The question is at what biaxial strain in the (111) plane the volume per atom of Rb2AgSbCl6 (Fm-3m) reaches 30.1 Å³, to within 0.1 Å³. It is answered by calculations with r2SCAN in VASP 6.6.1. Only -2.4, -1.2, 0, +1.2 and +2.4 % are on offer as run settings.

First run at 0 %: 29.9 Å³. +1.2 % was chosen next because stretching a crystal usually gives it more volume and the last value was too low. It comes out at 30.1 Å³. That is near enough to 30.1 Å³. Search finished after two runs.